Searching among crystals that contain indium for a chosen minimum optical phonon frequency

Among 11 crystals that contain indium, we look for one whose minimum optical phonon frequency is 38.14 cm⁻¹, to within 2.00 cm⁻¹. Each candidate is calculated separately with PET-OMat-S, using UPET.

From earlier calculations, the bulk modulus of each candidate is already known. The values are listed below.

```
candidate     structure  bulk modulus (GPa)
Al2In6PN7            Cm              114.53
Al3In3Co2Ag2         Pm               84.64
Ga5InP6            Pmm2               72.04
In6Sb5As          P-4m2               40.01
GaIn3Sb2As2         R3m               42.68
Y4InN5             Immm              148.71
AlInCo6N2        P4/mmm              189.39
Sr4In2PN           Amm2               28.54
In2AsP             R-3m               59.62
Zr2InCdNi          Cmmm               95.15
YScInN3            Imm2              161.28
```

Earlier results for crystals that contain indium show that those with a higher bulk modulus mostly have a higher minimum optical phonon frequency. We use this to guide the choice of candidates. The calculation for AlInCo6N2 comes first and gives 62.07 cm⁻¹. This is too high, so we turn to a crystal with a lower bulk modulus: Y4InN5, whose bulk modulus is 148.71 GPa. It gives 83.53 cm⁻¹. The calculation for Y4InN5 moved away from the target. This shows that the bulk modulus is not the only thing that counts, and we continue. We are above the target, and a crystal with a lower bulk modulus comes next: In2AsP, at 59.62 GPa. Its result is 39.36 cm⁻¹. The result lies within the tolerance, which makes this the crystal sought. No further candidates need to be checked.